The aim is to find the strain along [001] under uniaxial stress at which Ga3In3As5N (Pm) has a transverse strain of −0.357 %, within 0.040 %. Method: LDA in CP2K 2026.2. Calculations can be done at -1.6, -0.8, +0.8 and +1.6 % and at no other setting.

The first run, at −0.8 %, gives 0.180 %. The value so far is too high. Since a crystal that is stretched in one direction usually shrinks across it, the next setting is +0.8 %. It gives −0.176 %. The last two results, joined by a straight line, hit the target at about +1.61 %. A run at +1.6 %, the nearest setting, gives −0.344 %. That result is close enough to −0.357 %. The search stops after three runs.

Below are the runs in sequence, as described above.

| strain (%) | transverse strain (%) |
|---|---|
| −0.8 | 0.180 |
| 0.8 | −0.176 |
| 1.6 | −0.344 |